Which of 13 crystals that contain aluminium has a transverse speed of sound of 3.199 km/s, within 0.080 km/s? Candidates are calculated one by one, using MACE-MPA-0 in MACE 0.3.16. The mean nearest-neighbour distance of each candidate is known from earlier calculations and is listed below.

```json
[
  {"candidate": "AlGaSbP", "structure": "Pm", "mean nearest-neighbour distance (Å)": 2.45},
  {"candidate": "Al3NiCuRu", "structure": "Amm2", "mean nearest-neighbour distance (Å)": 2.48},
  {"candidate": "Al2NiCu", "structure": "P4/mmm", "mean nearest-neighbour distance (Å)": 2.51},
  {"candidate": "MgAl4CuO8", "structure": "F-43m", "mean nearest-neighbour distance (Å)": 1.94},
  {"candidate": "AlIn5P6", "structure": "P-4m2", "mean nearest-neighbour distance (Å)": 2.54},
  {"candidate": "LuYAl2O6", "structure": "P4/mmm", "mean nearest-neighbour distance (Å)": 1.99},
  {"candidate": "Ti4Al3C6", "structure": "P6_3/mmc", "mean nearest-neighbour distance (Å)": 2.07},
  {"candidate": "Ti3Al2Cu2", "structure": "I4mm", "mean nearest-neighbour distance (Å)": 2.64},
  {"candidate": "Y2AlInN4", "structure": "P-4m2", "mean nearest-neighbour distance (Å)": 2.14},
  {"candidate": "TiNbAlC", "structure": "P-6m2", "mean nearest-neighbour distance (Å)": 2.32},
  {"candidate": "AlAs", "structure": "rock salt", "mean nearest-neighbour distance (Å)": 2.64},
  {"candidate": "Al2B2PN3", "structure": "Pm", "mean nearest-neighbour distance (Å)": 1.69},
  {"candidate": "ZrAlWC", "structure": "P6_3mc", "mean nearest-neighbour distance (Å)": 2.32}
]
```

In crystals that contain aluminium, earlier calculations show the transverse speed of sound tending to be lower when the mean nearest-neighbour distance is larger. Candidates are chosen with this in mind. Starting with Al2B2PN3, the transverse speed of sound comes out at 4.778 km/s. The value exceeds the target. We therefore moved to Y2AlInN4, whose mean nearest-neighbour distance is larger at 2.14 Å, and obtained 3.200 km/s. The result lies within tolerance of the target of 3.199 km/s, so the search closes with this crystal.